The question is which biaxial strain in the plane normal to [111] brings the energy above the undeformed crystal of GaN (zinc blende) to 14 meV/atom, within 1 meV/atom. Calculations with r2SCAN in the unnamed code answer it. Runs are possible only at +0.42, +0.83, +1.25, +1.67, +2.08 and +2.5 %.

The search starts at +1.67 %. The result is 9 meV/atom. The value so far is too low. It is known that the energy rises as the crystal is deformed further. This points to +2.08 %. The run there gave 14 meV/atom. This is within the tolerance. The search ends.